Calculations with LAK in VASP 6.6.1 are used to find the pressure that brings the band gap of CdTe (zinc blende) to 1.379 eV, within 0.020 eV. Calculations are available only at the following settings: 0, 1.5, 3 and 4.5 GPa.

At 0 GPa, the first run yields 1.118 eV.

Because the first setting lay at the limit of the range and the value came out too low, only one side is left to search. The run at 3 GPa gives 1.366 eV. The value falls inside the tolerance around the target, 1.379 eV, and the search ends.